To settle which biaxial strain in the (0001) plane yields a strain normal to the plane of -0.60 % for Si5Ge9 (R3m), within 0.06 %, a series of PBEsol calculations was run in Quantum ESPRESSO. Because runs can only be performed at -1.6, -0.8, +0.8 and +1.6 %, the question comes down to choosing among these settings.

At +0.8 %, the opening run comes out at -0.31 %. So far the result is too high. Physics offers a guide here: a crystal that is stretched in a plane usually gets thinner across it. Following that hint, the next run uses +1.6 % and yields -0.60 %. This is within the tolerance of the target value, so no further runs are needed.